## A screen of crystals of space group R3 for a target mean nearest-neighbour distance

Our target is a mean nearest-neighbour distance of 2.47 Å, within 0.02 Å, among 12 crystals of space group R3. Candidates are calculated one at a time with PET-OMat-S in UPET. We start from the mean atomic mass, known in advance for all candidates:

| candidate | mean atomic mass (u) |
|---|---|
| HfTiCd2O6 | 54.72 |
| Li2WSnS6 | 50.88 |
| YFeBi2O6 | 65.87 |
| Ru3WGe4 | 97.20 |
| ScFeBi2O6 | 61.48 |
| Fe6RuOsC8 | 45.15 |
| Sc2MnFeO6 | 29.67 |
| LaFeBi2O6 | 70.87 |
| Fe2SnPbO6 | 53.36 |
| LiMnBe3Au3 | 84.98 |
| Al4Ni3Pt | 59.89 |
| Hf2MnZnO6 | 57.33 |

For crystals of space group R3, earlier results indicate that the mean nearest-neighbour distance is mostly larger where the mean atomic mass is higher. We rely on this when choosing candidates. The search starts with Sc2MnFeO6, which gives 2.02 Å. To bring the result up, we pick a crystal with a higher mean atomic mass, namely LaFeBi2O6 (70.87 u), and obtain 2.17 Å. This is too low, so we turn to a crystal with a higher mean atomic mass: Ru3WGe4, whose mean atomic mass is 97.20 u. It gives 2.46 Å. This meets the target of 2.47 Å within the tolerance, so the search ends with this crystal.